At what biaxial strain in the (110) plane does the mean nearest-neighbour distance of Mn2Co2N (P4/mmm) come to 1.9870 Å, within a tolerance of 0.0020 Å? Calculations with PBEsol in SIESTA 5.4.2 are used to find out. For this question the available runs cover -2, -1, 0, +1 and +2 % only.

The first run, at 0 %, gives 1.9986 Å.

Given that stretching a crystal usually moves its atoms apart, a result that is too high calls for a move toward -1 %. The run there gives 1.9881 Å. With this the result falls inside the tolerance, so no further runs are needed.